This search looks for the pressure that brings the Poisson's ratio of SiO2 (P4_12_12) to -0.280, with a tolerance of 0.020, using PET-OMAD-S calculations run in UPET. The available settings for this search are 0, 1.5, 3 and 6 GPa, so the answer has to be taken from these alone.

The initial setting is 1.5 GPa, and it gives -0.098.

The first value is too high. A run at 6 GPa is needed to establish the direction, and it gives 0.168.

Drawing a straight line through the two most recent points gives roughly −1.6 GPa for the target. The closest setting we can use is 0 GPa, and it yields -0.266.

This lies within the tolerance, which completes the search.